At which share of Ga replaced by Al does the volume per atom of Ga3As2P (Imm2) reach 21.76 Å³, within 0.01 Å³? To answer this, calculations with PBEsol in VASP are run at several settings. A run is possible at each of 0, 16.7, 66.7, 83.3 and 100 %, and these are the only settings we can use.

At 100 %, the initial run gives a value of 22.06 Å³. An extreme setting was used for the first run, and the value it produced is too high. This leaves settings on one side only, and the natural next step is 83.3 %. That run gives 22.02 Å³.

Moving further in the same direction, to 66.7 %, follows from the last step having come up short. The result there is 21.97 Å³. The direction was correct but the step not large enough, so we continue to 0 %, which gives 21.76 Å³. The result is close enough to the target value of 21.76 Å³ to fall within the tolerance, and the search is complete after four runs.